Searching magnesium vacancies for a target defect formation energy

Among 14 magnesium vacancies, one with a defect formation energy within 0.3 eV of 1.5 eV is sought. Calculations with SevenNet-l3i5 in SevenNet 0.13.0 are run for one candidate at a time. Listed below is the outward shift of the neighbours of the candidates, as found in earlier calculations.

```
candidate     crystal structure                                                               defect  mean outward shift of neighbours (Å)
MgZnF4                     Cmmm  Mg vacancy, −2% biaxial strain in the (001) plane, cell of 23 atoms                                 0.157
MgTe                     P6_422                                         Mg vacancy, cell of 23 atoms                                −0.067
Mg2ZnO3                    Immm                                         Mg vacancy, cell of 29 atoms                                 0.154
Mg3Cd3Te2S4                  Pm                           Mg vacancy (site 1 of 3), cell of 23 atoms                                −0.071
MgCd2O3                   P-3m1                                         Mg vacancy, cell of 23 atoms                                 0.175
Mg2BiO4                  spinel                                         Mg vacancy, cell of 27 atoms                                 0.201
Mg2Zn4Te3Se3               P3m1                 Mg vacancy (next to 3 Se and 1 Te), cell of 35 atoms                                −0.109
Mg3ZnO4                    Cmmm                           Mg vacancy (site 1 of 2), cell of 31 atoms                                 0.128
MgScB4                     Pmmm                                         Mg vacancy, cell of 23 atoms                                 0.018
MgSnSb2                     R3m                                         Mg vacancy, cell of 27 atoms                                −0.420
MgCuSi                    P-62m                                         Mg vacancy, cell of 26 atoms                                −0.032
MgSiO3                     C2/m                                         Mg vacancy, cell of 29 atoms                                 0.020
MgRuSn4                  I4/mcm                                         Mg vacancy, cell of 23 atoms                                −0.082
MgCdSn2O6                    R3                                         Mg vacancy, cell of 39 atoms                                 0.118
```

Guided by earlier results for magnesium vacancies, the search assumes that a larger outward shift of the neighbours mostly means a higher defect formation energy.

For the Mg vacancy in MgSiO3, the first candidate, the result is 7.4 eV. With the result too high, the Mg vacancy in MgSnSb2 follows, having a smaller outward shift of the neighbours of −0.420 Å. It gives 1.5 eV. This is the crystal that was looked for, so the search ends here.